Out of 16 point defects in crystals that contain nitrogen, the aim was to find one with a substitution energy of -1.28 eV, allowing 0.20 eV. Candidates were calculated one after another with LDA in Quantum ESPRESSO.

From earlier calculations, the change in volume per atom was available for all candidates, as shown here.

```
candidate,crystal structure,defect,change in volume (%)
LaNiBN,P4/nmm,"Zn-doped, cell of 32 atoms",1.08
Si3Ge3N8,Pm,"C-doped, cell of 28 atoms",0.99
Nb4CN3,Cmm2,"H-doped, cell of 32 atoms",-0.17
AlN,wurtzite,"As-doped, cell of 36 atoms",4.75
ZrTiN2,R-3m,"Hf-doped, cell of 28 atoms",-0.23
HfN,rock salt,"Ta-doped, cell of 32 atoms",-0.53
ZrHfCN,P3m1,"Se-doped, cell of 36 atoms",3.46
Sc2Al2InN5,R3m,"Zn-doped, cell of 40 atoms",0.66
Sc3InN4,Cmmm,"Hg-doped, cell of 32 atoms",0.67
YSc2N3,I4/mmm,"O-doped, cell of 30 atoms",-0.38
Ta2CN,Pmma,"O-doped, cell of 32 atoms",-0.09
Sc2AlInN4,P2/m,"Ti-doped, −0.5% biaxial strain in the (001) plane, cell of 32 atoms",-0.57
ScAlN2,R-3m,"Zr-doped, +2% biaxial strain in the (0001) plane, cell of 32 atoms",0.43
TaNb3CN3,P4mm,"W-doped, cell of 32 atoms",-0.32
YScN2,P3m1,"Hf-doped, cell of 36 atoms",-1.24
ScAlInN3,P3m1,"O-doped, cell of 24 atoms",-0.02
```

For point defects in crystals that contain nitrogen, earlier results indicated that a larger change in volume per atom mostly went with a higher substitution energy. We used this to choose among the candidates.

The first candidate was C-doped Si3Ge3N8, whose substitution energy came out as 3.63 eV.

Being too high, the result led to the choice of Hf-doped YScN2, a crystal with a smaller change in volume per atom of -1.24 %, which yielded -1.13 eV.

With the value inside the tolerance around the target of -1.28 eV, this crystal was the answer, found after two runs.